Finding the pressure that gives Sc2SeO2 (I4/mmm) a chosen volume per atom

Which pressure gives Sc2SeO2 (I4/mmm) a volume per atom of 13.36 Å³? A result within 0.09 Å³ counts as a hit. Runs are made with PBE in SIESTA. The calculations can be done only at 0, 5, 10 and 15 GPa.

We begin with 0 GPa. This gives 15.04 Å³. So far the result is too high. Since pressure lowers the volume per atom, we move to 10 GPa. The result is 13.79 Å³. The last two runs give a linear estimate of about 13.4 GPa. The nearest available setting is 15 GPa. There we get 13.32 Å³. This value is close enough to the target. No further runs are needed.